For Ge2SiN4 (R3m), the biaxial strain in the (0001) plane is sought at which the mean nearest-neighbour distance comes to 1.868 Å (within 0.002 Å). The runs use PBE in VASP. Runs are possible only at the following settings: -1.5, -0.75, 0, +0.75 and +1.5 %.

A first run at -0.75 % yields 1.873 Å.

-1.5 % is chosen next, because the value is too high and stretching a crystal usually moves its atoms apart. It gives 1.865 Å.

Result: no setting qualifies. The neighbours -1.5 % and -0.75 % bracket 1.868 Å without reaching the tolerance. -1.5 % is nearer, with 1.865 Å. On a straight line between them, 1.868 Å is reached at about -1.22 %.